Which pressure gives Y2PF3 (Cmmm) the wanted lattice parameter a

The lattice parameter a of Y2PF3 (Cmmm) was to be brought to 7.84 Å, within 0.01 Å, by choosing the pressure. Each run used PBEsol in GPAW. Runs were possible only at 0, 2, 4 and 6 GPa.

At 0 GPa, the first run gave 7.88 Å. It is known that pressure usually shortens the lattice parameters. Because the current value was too high, 2 GPa was chosen next. It gave 7.84 Å. This was within the tolerance, and the search for 7.84 Å ended after two runs.